At what pressure does the minimum direct gap of Al6Sb2As3P (P3m1) reach 0.991 eV, to within 0.010 eV? We answer this with calculations using r2SCAN in VASP. The crystal structures had been relaxed with PBE before these calculations were carried out. The runs are restricted to 0, 2, 4 and 6 GPa, and no other settings can be used.

We start at 0 GPa, which gives 0.793 eV. At the extreme setting the value is too low. With no setting further out to try, the search has to continue on the opposite side, and 2 GPa is the next candidate. Its result is 0.876 eV. From a straight line through the two most recent points, the target lies near 4.8 GPa. At 4 GPa, the nearest available setting, the result is 0.942 eV. A linear estimate from the last two runs puts the target at about 5.5 GPa. The nearest setting we can use is 6 GPa, giving 0.996 eV. The target of 0.991 eV is met within the tolerance, and the search ends here.